For GaP (zinc blende), the biaxial strain in the (001) plane is varied until the minimum direct gap comes to 1.41 eV within 0.02 eV, with each run calculated by PBE in FLEUR MaX-R8.1. Runs are possible only at the following settings: -1.2, 0, +1.2 and +2.4 %.

Starting at 0 %, the calculation gives 1.59 eV. The result lies above the target. To find out which way to move, a second run is made at -1.2 %, giving 1.66 eV. A straight line through the last two runs reaches the target at about +3.1 %. The nearest available setting is +2.4 %, which gives 1.21 eV. The linear estimate through the last two points is about +0.8 %. At +1.2 %, the nearest setting available, the result is 1.40 eV. Being within the tolerance, this result concludes the search.